Which of 11 films that contain aluminium has an electron affinity of 3.711 eV, within 0.030 eV? The electron affinity is calculated with rev-vdW-DF2 in CP2K, one candidate at a time. The structures used here are those relaxed with PBE. Earlier calculations provide the band gap of every candidate, listed below.

| candidate | crystal structure | film | band gap (eV) |
|---|---|---|---|
| AlIn2AsP2(010) | Imm2 | 12.4 Å | 1.1 |
| Al2Ga2Sb3As(11-20) | R3m | 10.8 Å | 0.6 |
| AlBN2(11-20) | R3m | 4.3 Å | 1.0 |
| AlInAsP(11-20) | P3m1 | 4.1 Å | 1.9 |
| Al2In3Sb3As2(100) | Imm2 | 8.9 Å | 0.7 |
| ScAl2InN4(11-20) | R-3m | 6.2 Å | 0.2 |
| Al2O3(100) | C2/m | 5.8 Å | 4.2 |
| Al2InP3(100) | Cmc2_1 | 6.0 Å | 1.3 |
| VAlC2(11-20) | P3m1 | 6.8 Å | 0.3 |
| Al2GaSbAs2(11-20) | P3m1 | 4.2 Å | 1.7 |
| AlBPN(11-20) | P3m1 | 7.9 Å | 1.8 |

Earlier results for films that contain aluminium show that a larger band gap mostly goes with a smaller electron affinity. This guides the choice among the candidates.

Starting with Al2In3Sb3As2(100) gives 4.011 eV. Too high. Next is Al2InP3(100), whose band gap is larger at 1.3 eV, giving 4.550 eV. The result for Al2InP3(100) moved away from the target, against the rule of thumb, so band gap is not all that counts. The search goes on. Since the value is too high, the search moves to a larger band gap: Al2O3(100) (4.2 eV), giving 2.896 eV. Since the value is too low, the search moves to a smaller band gap: AlBPN(11-20) (1.8 eV), giving 3.728 eV. The value falls inside the tolerance, so the search stops with this crystal.